**Search for the biaxial strain in the (0001) plane that sets the minimum direct gap of MoTe2 (P6_3/mmc)**

Using optB88-vdW in SIESTA, runs at several settings of the biaxial strain in the (0001) plane are made until the minimum direct gap of MoTe2 (P6_3/mmc) lies within 0.010 eV of 0.906 eV. The available settings are limited to -1.5, -0.75, 0, +0.75 and +1.5 %.

A first calculation at +0.75 % gives 0.864 eV.
Being below the target, this result alone does not show which way to move. A run at +1.5 % gives 0.821 eV.
A linear estimate from the last two runs places the target near +0.02 %. The closest setting that can be run is 0 %, and it gives 0.911 eV.
This run is within the tolerance, and the search concludes after three runs.